## A screen of crystals of three elements by minimum direct gap

Here the question is which of 11 crystals of three elements gives a minimum direct gap of 1.87 eV. A deviation of 0.08 eV is allowed. The minimum direct gap is calculated candidate by candidate, using MS2 in GPAW 26.7.0. These calculations used fixed structures. They had been relaxed earlier with PBE.

The table below shows the known mean atomic mass of each candidate.

```
candidate,structure,mean atomic mass (u)
Y2MgTe4,P-6m2,101.79
SiSnC2,I-42d,42.70
Al2AsP,C2,39.96
YAlN2,R3m,35.98
MoTe2O9,P-3m1,41.26
Y2MgSe4,P-6m2,74.00
AlInAs2,R3m,72.91
Na2ZnS2,P2_1/c,35.10
Y2MgS4,P-6m2,47.19
Li6Br3N,Fm-3m,29.54
Ga8As7P,Pm,69.58
```

Earlier results cover crystals of three elements. In them, the minimum direct gap is mostly smaller where the mean atomic mass is higher. This helps decide which candidate to try.

First comes Y2MgTe4. Its result is 1.34 eV. Too low. The next candidate needs a lower mean atomic mass. That is AlInAs2, at 72.91 u. Its result is 0.81 eV. The result for AlInAs2 moved away from the target. This goes against the rule of thumb. So the mean atomic mass is not all that counts. The search goes on. A result that low called for a lower mean atomic mass. The next candidate, SiSnC2, with a mean atomic mass of 42.70 u, gave 1.47 eV. The value is too low. The next crystal, Li6Br3N, has a lower mean atomic mass: 29.54 u. It gives 2.77 eV. Draw a straight line through the last two results. It reaches the target near a mean atomic mass of 38.65 u. The closest remaining candidate is Al2AsP, with 39.96 u. Its result is 1.87 eV. This is the crystal we were looking for.